I looked for a band gap of 2.064 eV, within 0.090 eV, among 8 crystals of space group Pm that contain sulfur. Each candidate was calculated in turn, using PBEsol in GPAW. The structures were relaxed with r2SCAN before these calculations.

Each candidate's mean atomic mass was already available:

| candidate | mean atomic mass (u) |
|---|---|
| TaNbS5 | 62 |
| Zn4TeSeS2 | 67 |
| Mg3Zn2CdS6 | 42 |
| ZnCdSeS | 72 |
| Cd4TeSeS2 | 90 |
| KNaH2SeS | 29 |
| KNaH2S2 | 21 |
| ZnCd3S4 | 66 |

Earlier results help here. For crystals of space group Pm that contain sulfur, those with a higher mean atomic mass mostly show a smaller band gap. So the mean atomic mass guides the search.

I started with TaNbS5, which gave 0.000 eV.

The value was too low, so the next candidate needed a lower mean atomic mass. KNaH2S2 has 21 u. Its result was 2.892 eV.

From the last two results, a linear estimate suggests a mean atomic mass of about 33 u. So I ran KNaH2SeS, whose mean atomic mass of 29 u is closest. That gave 2.519 eV.

A straight line through the two latest results hits the target at a mean atomic mass of about 39 u. The best match left is Mg3Zn2CdS6, at 42 u, and it gave 2.048 eV.

This one fits, so I stopped here.